The question is which of 11 elemental crystals has a net spin moment per atom of 6.39 μB, within 0.20 μB. The net spin moment per atom is calculated for one candidate at a time with LDA in FLEUR MaX-R8.1. For the structures themselves, a relaxation with PBEsol was done first, and these calculations start from it.

For each candidate we already have the density of states near the Fermi level from earlier calculations:

```
candidate,structure,DOS within 0.2 eV of the Fermi level (states/eV per atom)
Tb,hcp,8.2
Pr,hcp,6.2
Sm,hcp,11.7
Ni,I4/mmm,1.6
Nd,bcc,7.8
Gd,hcp,2.6
Co,Fd-3m,1.5
Nd,fcc,8.9
Gd,bcc,2.7
Fe,bcc,1.0
Co,bcc,1.6
```

Earlier results for elemental crystals suggest that a higher density of states near the Fermi level usually goes with a larger net spin moment per atom, and we use that to guide the choice.

1. The first candidate is Pr, with a net spin moment per atom of 1.82 μB.
2. This is too low. Going to a higher density of states near the Fermi level leads to Sm, at 11.7 states/eV per atom, which gives 6.28 μB.

So this is the one, and the search ends after two runs.